SevenNet-l3i5 calculations with SevenNet locate the biaxial strain in the (001) plane giving MnCoB8 (P2/m) a density of 4.438 g/cm³ (tolerance 0.020 g/cm³). The accessible settings are restricted to -1.5, 0, +1.5 and +3 %.

The first run, at 0 %, gives 4.559 g/cm³. The value is too high. Since stretching a crystal usually lowers its density, the next setting is +1.5 %, which gives 4.447 g/cm³. This is within tolerance, and the search ends.